Goal of this workflow: a density of 16.43 g/cm³ (within 0.03 g/cm³) for NiPt (P4/mmm), reached by adjusting the biaxial strain in the (100) plane. Each run is a PBEsol calculation in the unnamed code. You can choose from -1.2, 0, +1.2 and +2.4 %. Other settings cannot be run.

The first run, at -1.2 %, gives 16.62 g/cm³. So far the value is too high, and stretching a crystal usually lowers its density. That points to +1.2 % as the next setting, and it gives 16.18 g/cm³. A linear estimate from the last two runs suggests -0.2 %. The nearest setting on offer is 0 %, and it gives 16.41 g/cm³. Since the value is within the tolerance, the workflow stops at this point.